We want to find the pressure at which Ti3GeC2 (P6_3/mmc) has a mean nearest-neighbour distance of 2.194 Å, give or take 0.001 Å. To get there, we run r2SCAN+D3(BJ) in the unnamed plane-wave code. Keep in mind that the choices are 0, 1.5, 3 and 4.5 GPa. We can't do a run at any other setting.

We start at 0 GPa and get 2.205 Å. The value so far is too high, and we know that pressure usually brings the atoms closer together. That points us to 3 GPa, which gives 2.195 Å. This result meets the target within the tolerance, and with two runs made, we're finished.